At which biaxial strain in the (001) plane does the density of VAl3 (I4/mmm) reach 3.726 g/cm³, within 0.009 g/cm³? This was determined with r2SCAN calculations in the unnamed code. Runs are restricted to 0, +1, +2 and +3 %.

A value of 3.792 g/cm³ is obtained in the first run, at 0 %.
The value obtained so far is too high. Since stretching a crystal usually lowers its density, the next run uses +2 %, which gives 3.672 g/cm³.
The linear estimate based on the last two runs is about +1.1 %. Running at the nearest available setting, +1 %, yields 3.731 g/cm³.
With this value inside the tolerance, the search is complete.

All runs described above are listed below in the order in which they were made.

| strain (%) | density (g/cm³) |
|---|---|
| 0 | 3.792 |
| 2 | 3.672 |
| 1 | 3.731 |